# The pressure that gives MnNi (CsCl type) a chosen volume per atom

This entry finds the pressure at which the volume per atom of MnNi (CsCl type) reaches 11.5 Å³, within 0.1 Å³. Calculations with PBE in GPAW supply each value. Only the settings 0, 5, 10 and 15 GPa are available for this search.

The initial setting is 0 GPa, and the result is 12.4 Å³.

The value so far is too high. Since pressure lowers the volume per atom, the search moves to 5 GPa, which gives 12.1 Å³.

The last two runs, joined by a straight line, point to about 15.0 GPa. The search takes 15 GPa, the nearest available, and obtains 11.5 Å³.

With this result inside the tolerance, the search concludes after three runs.